For AlGa4InN6 (Cm), the strain along [100] under uniaxial stress giving a mean nearest-neighbour distance of 1.9240 Å within 0.0005 Å is searched for, using LDA as implemented in VASP 6.6.1. The settings considered here are restricted to -1, 0, +1 and +2 %.

A first calculation at 0 % gives 1.9271 Å. It is known that stretching a crystal usually moves its atoms apart. With the current value too high, the calculation was therefore repeated at -1 %, which yielded 1.9237 Å. With this value, the target of 1.9240 Å is met within the tolerance, so the search was ended after two runs. Interpolated between the calculated points, exactly 1.9240 Å would be obtained at approximately -0.91 %.